Candidates are drawn from 13 crystals that contain lead, and for each in turn the elastic constant C44 is calculated with MACE-MPA-0+D3(BJ) in MACE. The aim is a value of 98.2 GPa, within 4.0 GPa. Earlier calculations give the volume per atom of every candidate, as set out in the following table.

| candidate | volume per atom (Å³) |
|---|---|
| SrTi2PbO6 (Fm-3m) | 12.2 |
| HfTiPb2O6 (Fm-3m) | 13.2 |
| Ba2TiPbO6 (P4/mmm) | 14.4 |
| CaTi3Pb2O9 (P4mm) | 12.4 |
| Sr2HfPbO6 (Fm-3m) | 14.6 |
| Ba2Ti3PbO9 (P-3m1) | 12.7 |
| BaTi2PbO6 (Fm-3m) | 12.6 |
| Hg2PbI6 (R3m) | 37.2 |
| BaZr2PbO6 (Fm-3m) | 14.9 |
| SnPbI6 (R3) | 41.5 |
| CsRbPb2Br6 (P4/mmm) | 41.7 |
| TiPbBi2O6 (R3) | 15.1 |
| CsPbBr2Cl (P4/mmm) | 40.1 |

The choice is guided by earlier results for crystals that contain lead, in which a larger volume per atom is mostly accompanied by a lower elastic constant C44.

The first candidate is BaZr2PbO6, with an elastic constant C44 of 69.9 GPa. The result falls short of the target. The next candidate is therefore SrTi2PbO6, whose volume per atom is smaller at 12.2 Å³, and it yields 105.3 GPa. A straight line through the last two results puts the target at a volume per atom of about 12.7 Å³. Of the candidates left, Ba2Ti3PbO9 comes nearest (12.7 Å³), and it gives 96.3 GPa. The result falls within the tolerance of the target, so this is the crystal being sought.